Candidates among crystals that contain zinc for a chosen volume per atom

Among 8 crystals that contain zinc, one with a volume per atom of 10.79 Å³ (tolerance 0.40 Å³) is sought. The volume per atom is calculated candidate by candidate using PBEsol in the unnamed plane-wave code.

The table below gives the known mean atomic mass of every candidate.

```
candidate          mean atomic mass (u)
ZnS2O5 (Pbcn)                      26.2
Zr2TiZn3N6 (P31m)                  42.5
ZnAs2 (I4_122)                     71.7
BaZn2As2 (I4/mmm)                  83.6
Mg5ZnO6 (P4/mmm)                   23.6
MgZn3SiSnO8 (R3m)                  35.4
Zn8SO7 (P3m1)                      41.7
ZnMoN2 (P6_3/mmc)                  47.3
```

In earlier results for crystals that contain zinc, those with a higher mean atomic mass have mostly had a larger volume per atom. This trend, which holds for crystals that contain zinc, is used to guide the choice.

The first calculation, for BaZn2As2, gives a volume per atom of 22.13 Å³.

The value is above the target. The next candidate has a lower mean atomic mass: MgZn3SiSnO8, at 35.4 u, which gives 10.58 Å³.

That matches the target of 10.79 Å³, and the search stops after two runs.